**The strain along [111] under uniaxial stress at which CdAg (CsCl type) reaches a desired density**

We look for the strain along [111] under uniaxial stress that brings the density of CdAg (CsCl type) to 10.057 g/cm³, within 0.010 g/cm³, using PBEsol calculations in the unnamed plane-wave code. Each candidate setting must come from this list: -2.4, -1.2, 0, +1.2 and +2.4 %.

At 0 %, the calculation returns 10.104 g/cm³.
So far the result is too high, and physics points the way: stretching a crystal usually lowers its density. The search therefore tries +2.4 % and obtains 10.017 g/cm³.
A linear estimate places the target around +1.3 %. We take the nearest setting, +1.2 %, and obtain 10.056 g/cm³.
That is within the tolerance, so the search stops here.